## Locating a wanted minimum direct gap among crystals that contain germanium

One candidate at a time, rev-vdW-DF2 calculations in CP2K 2026.2 give the minimum direct gap of 10 crystals that contain germanium, with the aim of reaching 1.9 eV within 0.1 eV. The crystal structures had been relaxed with PBEsol before these calculations.

For every candidate, the mean atomic mass is known in advance. The values are as follows.

```json
[
  {"candidate": "Si5Ge6Sn (Cm)", "mean atomic mass (u)": 58},
  {"candidate": "GeS2 (I-42d)", "mean atomic mass (u)": 46},
  {"candidate": "Si2GeN4 (Imma)", "mean atomic mass (u)": 26},
  {"candidate": "Hf5GeN8 (Pm)", "mean atomic mass (u)": 77},
  {"candidate": "In2Ge2O7 (C2/m)", "mean atomic mass (u)": 44},
  {"candidate": "Ge6Te3Se2S (C2/m)", "mean atomic mass (u)": 84},
  {"candidate": "Ru2SiGe (P2_1)", "mean atomic mass (u)": 76},
  {"candidate": "SiGe3 (P6_3mc)", "mean atomic mass (u)": 61},
  {"candidate": "GeSnTe2 (Cm)", "mean atomic mass (u)": 112},
  {"candidate": "SiGe3O8 (R-3)", "mean atomic mass (u)": 31}
]
```

Since earlier results for crystals that contain germanium show that those with a higher mean atomic mass mostly have a smaller minimum direct gap, the mean atomic mass of each candidate offered a guide to where its minimum direct gap would lie.

1. For the first candidate, Hf5GeN8, the calculated minimum direct gap is 1.4 eV.
2. The result lies below the target. The next candidate therefore has a lower mean atomic mass: SiGe3, at 61 u, which gives 0.2 eV.
3. Contrary to the rule of thumb, SiGe3 lies further from the target, which shows that the mean atomic mass alone does not decide the result. The search goes on. With the value too low, a candidate with a lower mean atomic mass follows. Si2GeN4, whose mean atomic mass is 26 u, gives 1.9 eV.

This is the crystal sought, since its result meets the target of 1.9 eV.